The lattice parameter c of Sb2Te2S (R3m) is to be brought to 28.66 Å, within 0.10 Å, by adjusting the pressure. Each setting is calculated with PBE+D3 using CP2K. Calculations are available only at the following settings: 0, 1.5, 3 and 6 GPa.

The search begins at 0 GPa, which gives 28.84 Å. As the result to date is too high, and because pressure usually shortens the lattice parameters, the search moves to 1.5 GPa. This gives 28.35 Å. Here the search finishes with no setting inside the tolerance. The results for 0 GPa and 1.5 GPa, which sit next to each other among the available settings, bracket the target of 28.66 Å. The nearest result is that of 0 GPa, 28.84 Å, and a linear estimate puts the target at about 0.6 GPa.